Calculations with PBEsol in VASP are used to find a share of As replaced by Sb for GaIn4As5 (Imm2). At that setting, the lattice parameter c should equal 6.014 Å within 0.020 Å. The choice of setting is limited. A run can be made at 0, 40, 60, 80 and 100 % only.

At 40 %, the starting point, the value is 6.164 Å. So far the value is too high. To learn which way to go, we calculate at 80 % as well. This gives 6.320 Å.

Drawing a straight line through the last two points, we expect the target near 2 %. The run at 0 %, the nearest setting, gives 6.003 Å. The result is close enough to 6.014 Å. The search is complete after three runs.